Looking through phosphorus-doped crystals for a wanted change in volume per atom

Aim: among 11 phosphorus-doped crystals, find one with a change in volume per atom of 3.603 % (tolerance 0.200 %). Each candidate is calculated in turn with r2SCAN+rVV10, using the unnamed code.

Table of distances to the site's neighbours for the candidates, taken from earlier calculations:

```
candidate  crystal structure                     defect  mean distance to neighbours (Å)
Sr2RuO4               I4/mmm  P-doped, cell of 35 atoms                           2.2277
Sc2Ge2O7                C2/m  P-doped, cell of 33 atoms                           2.1402
CuInS2                 I-42d  P-doped, cell of 32 atoms                           2.3493
WMo3Te5S3                 Cm  P-doped, cell of 24 atoms                           2.3839
Ti2Te2C               I4/mmm  P-doped, cell of 25 atoms                           2.4629
ZrO2                I4_1/amd  P-doped, cell of 30 atoms                           2.5249
Si2GeSnC2               P3m1  P-doped, cell of 36 atoms                           2.3453
MoO3                  P2_1/m  P-doped, cell of 32 atoms                           1.6236
Mo3TeSeS4                 Cm  P-doped, cell of 45 atoms                           2.4079
W2TeSe3                 P3m1  P-doped, cell of 24 atoms                           2.4110
KSrCO3F                P-6m2  P-doped, cell of 42 atoms                           1.7619
```

In earlier results for phosphorus-doped crystals, a smaller change in volume per atom was mostly found together with a larger distance to the site's neighbours. This steers the choice.

Began with P-doped WMo3Te5S3 and got -0.975 %. That is below the target. Moved to a smaller distance to the site's neighbours with P-doped KSrCO3F, at 1.7619 Å. Result: 4.250 %. Too high, so next a crystal with a larger distance to the site's neighbours: P-doped Sr2RuO4 (distance to the site's neighbours 2.2277 Å), which gives 3.379 %. The last two results, joined by a straight line, meet the target at a distance to the site's neighbours of about 2.1079 Å. Of the remaining crystals, P-doped Sc2Ge2O7 (2.1402 Å) is closest. It gives 3.653 %. Match found: this is the crystal that was looked for. Search closed.